## A target shear modulus among crystals of space group Cm

Which of 9 crystals of space group Cm has a shear modulus of 32 GPa, within 1 GPa? The shear modulus is calculated with rVV10 in the unnamed plane-wave code, one candidate at a time. For each candidate, the volume per atom comes from earlier calculations. They are listed below.

```
candidate,volume per atom (Å³)
Ga4SeS3,23.17
SnSeS,25.34
W4TeSe7,22.06
AsP3Te6,28.47
ZrSeS,24.64
NbMoS4,19.10
Ga2SeS,24.01
Sb4TeSe5,29.25
Ge3Sn5Te4,34.40
```

In earlier results for crystals of space group Cm, those with a larger volume per atom mostly had a lower shear modulus. This rule shapes which candidate comes next.

1. First up is AsP3Te6, with a result of 15 GPa.
2. This is below the target. A candidate with a smaller volume per atom should help, and NbMoS4 has one, at 19.10 Å³. Its result is 32 GPa.

That result is close enough to the target of 32 GPa. The search ends with this crystal.